I sought the biaxial strain in the (10-10) plane at which the band gap of InCuO2 (R-3m) comes to 0.36 eV with a tolerance of 0.01 eV, running PBE calculations in VASP at several settings. The available data are limited to the settings -1.6, -0.8, 0 and +0.8 %.

At 0 %, the starting point, the result is 0.24 eV. The value is below the target, and a single run does not show which way to go. A second calculation at −1.6 % gives 0.36 eV. With 0.36 eV at −1.6 %, the target is reached, after two runs in all.